The question is at which biaxial strain in the (001) plane the mean nearest-neighbour distance of W5Si7Ge3 (Fmm2) reaches 2.6071 Å, within 0.0008 Å. I answer it with MACE-MPA-0 calculations in MACE. Runs are available only at 0, +0.75, +1.5 and +2.25 %.

Starting point: 0 %, with a result of 2.6093 Å. The first run was at the end of the setting range, and its value was too high. With only one direction left, I moved to +1.5 %, which gave 2.5984 Å.

The runs at 0 % and +1.5 % bracket the target. The next run, at +0.75 %, gives 2.6074 Å. That meets the target within tolerance. I ended the search after three runs. Exactly 2.6071 Å would need about +0.775 %, interpolated between the runs.